## Screening crystals of space group R3m that contain sulfur by minimum optical phonon frequency: a guide for beginners

The task is to pick out, from 14 crystals of space group R3m that contain sulfur, one that has a minimum optical phonon frequency of 290.88 cm⁻¹ within 10.00 cm⁻¹. We calculate the minimum optical phonon frequency for a single candidate at a time with PBE+D3(BJ), run in the unnamed code.

Before we start, it helps to look at what earlier calculations tell us. The following table gives the volume per atom for each candidate.

```
candidate,volume per atom (Å³)
InSbTe2S,28.262
BiSbS3,24.570
InS,26.214
La4Te3S3,32.373
WS2,17.386
As4Te3S3,23.186
W4SeS7,17.709
ScSbTe2S,27.258
ReTeS,20.067
MoS2,17.212
ReSeS,17.844
Bi4Te3S3,29.187
GaInS2,23.689
GaSbTe2S,26.311
```

To choose among the candidates, we rely on earlier results for crystals of space group R3m that contain sulfur. In those, a larger volume per atom has mostly been accompanied by a lower minimum optical phonon frequency. To get started, we calculate ReSeS and obtain 159.35 cm⁻¹. This is too low, so we next try a crystal with a smaller volume per atom: WS2, whose volume per atom is 17.386 Å³. It gives 295.65 cm⁻¹. With this result we have found the crystal we were after, and no further calculations are needed. In total, the search for 290.88 cm⁻¹ took two runs.